Among 11 crystals of three elements, we look for one whose formation energy is -0.336 eV/atom, to within 0.030 eV/atom. Each candidate is calculated separately with vdW-DF-cx, using SIESTA 5.4.2. Each candidate comes with a known mean atomic mass, listed here.

| candidate | mean atomic mass (u) |
|---|---|
| Sc2AlBi3 (P-6m2) | 123.97 |
| As2SeO2 (I4/mmm) | 52.16 |
| HfW3N4 (C2/m) | 98.25 |
| WPbSe4 (P2/m) | 117.82 |
| Co2NiSn6 (P-3m1) | 98.76 |
| Li2TlSe2 (I4/mmm) | 75.24 |
| NiCuSn8 (C222) | 107.19 |
| BaCuH3 (cubic perovskite) | 40.78 |
| Na4HgP2 (R-3m) | 50.64 |
| Cd6Se5S (P3m1) | 91.78 |
| AgBiTe2 (R-3m) | 143.01 |

The choice is guided by what earlier results show for crystals of three elements. Within this group, a higher mean atomic mass mostly comes with a higher formation energy.

1. We begin with As2SeO2, which gives -0.586 eV/atom.
2. Since the value is too low, the next candidate should have a higher mean atomic mass. We take Li2TlSe2, with 75.24 u, which gives -0.798 eV/atom.
3. This result for Li2TlSe2 lies further from the target, which the rule of thumb did not predict. So the mean atomic mass is only part of the picture, and we carry on. We are below the target, and a crystal with a higher mean atomic mass comes next: Sc2AlBi3, at 123.97 u. Its result is -0.330 eV/atom.

With this, the target of -0.336 eV/atom is met, and the search among the crystals ends.